TaNb2VO8 (Cmm2), volume per atom. Want 11.563 Å³, within 0.009 Å³. Will scan biaxial strain in the (001) plane. r2SCAN calculations in VASP. We can compute at -1.5, -1, -0.5 and 0 % and at no other settings.

Started at −1 %. Result: 11.446 Å³.

The result is too low. From physics, stretching a crystal usually gives it more volume. So the search goes to 0 %. It gives 11.568 Å³.

That is within the tolerance. We stop here.